On locating a prescribed ionisation energy among films with (11-20) faces that contain chlorine

The following question is considered: which of 10 films with (11-20) faces that contain chlorine has an ionisation energy of 6.691 eV, within 0.100 eV? The ionisation energy is obtained with HSE06@PBE in GPAW 26.7.0, one candidate after another. Prior to these calculations, the structures had been relaxed with PBEsol.

The band gap of each candidate is known from earlier calculations and is listed in the table below.

| candidate | crystal structure | film | band gap (eV) |
|---|---|---|---|
| K2BrCl(11-20) | R-3m | 9.0 Å | 5.225 |
| CsBiClF5(11-20) | – | 8 Å, Cl at the surface | 3.825 |
| Na2HCl(11-20) | R-3m | 3.7 Å | 4.440 |
| SrClF(11-20) | P6_3/mmc | 6.2 Å | 6.166 |
| NaLiCl2(11-20) | R-3m | 9.4 Å | 5.919 |
| Cd4AsPCl2(11-20) | – | 9 Å, As at the surface | 1.592 |
| Ag2BrCl(11-20) | R-3m | 7.9 Å | 2.405 |
| Cs2BrCl(11-20) | R-3m | 5.0 Å | 5.272 |
| Ca2NCl(11-20) | R-3m | 5.4 Å | 1.505 |
| Ca2SbCl(11-20) | P3m1 | 4.6 Å | 2.028 |

Earlier results for films with (11-20) faces that contain chlorine show that those with a larger band gap mostly have a higher ionisation energy. This is used to guide the choice of candidates. The search begins with CsBiClF5(11-20), and its ionisation energy is found to be 9.555 eV. To lower the result, a crystal with a smaller band gap is required, and Ca2NCl(11-20), with 1.505 eV, is selected. It gives 3.391 eV. A straight line through the last two points meets the target at a band gap of about 2.747 eV. The candidate nearest to this among those left is Ag2BrCl(11-20) (2.405 eV), which gives 6.676 eV. Since this value lies within the tolerance, the crystal is identified as the one that was sought, three runs having been made in all.